## Worked example: which biaxial strain in the (0001) plane yields the wanted mean nearest-neighbour distance for MoN2 (P-6m2)

The mean nearest-neighbour distance of MoN2 (P-6m2) depends on the biaxial strain in the (0001) plane. We look for the biaxial strain in the (0001) plane at which it equals 1.6235 Å, within 0.0005 Å. All runs use PBEsol in VASP. The allowed settings are 0, +0.75, +1.5 and +2.25 %, and no others.

A first calculation at +1.5 % yields 1.6265 Å.

The value so far is too high. We know that stretching a crystal usually moves its atoms apart. This tells us which side to search. The next setting is 0 %, and it gives 1.6198 Å.

A linear estimate from the last two runs gives about +0.83 %. The nearest setting we can use is +0.75 %. There the value is 1.6232 Å.

The value matches the target within the tolerance. The search is complete after three runs.

The table below lists all runs described above. They appear in the order in which they were made.

| strain (%) | mean nearest-neighbour distance (Å) |
|---|---|
| 1.5 | 1.6265 |
| 0 | 1.6198 |
| 0.75 | 1.6232 |